In this exercise, the band gap of 9 crystals of space group C2/m is calculated one candidate at a time, using HSE06 in the unnamed code, until one comes within 0.300 eV of 3.051 eV. Each crystal structure was first relaxed with r2SCAN, and the calculations were then performed on the relaxed structures. The mean atomic mass needs no calculation, as it is known for all candidates. It is shown in the table below.

| candidate | mean atomic mass (u) |
|---|---|
| YSc4N5 | 33.88 |
| Sc2Ge2O7 | 31.56 |
| Y2ScAu3O6 | 75.81 |
| SnO2 | 50.24 |
| VP2 | 37.63 |
| ZnSn2Pb3Te6 | 140.83 |
| SiGePb | 102.64 |
| HgSn5Se6 | 105.66 |
| Y2Si2O7 | 31.45 |

For crystals of space group C2/m, previous calculations suggest that as the mean atomic mass rises, the band gap tends to fall. We choose the next candidate on that basis.

We start with SiGePb. Its band gap is calculated to be 0.000 eV. The result is below the target, so we move to a crystal with a lower mean atomic mass. We choose SnO2 (50.24 u), which gives 2.875 eV. The target of 3.051 eV is met within the tolerance, so this is the crystal we wanted.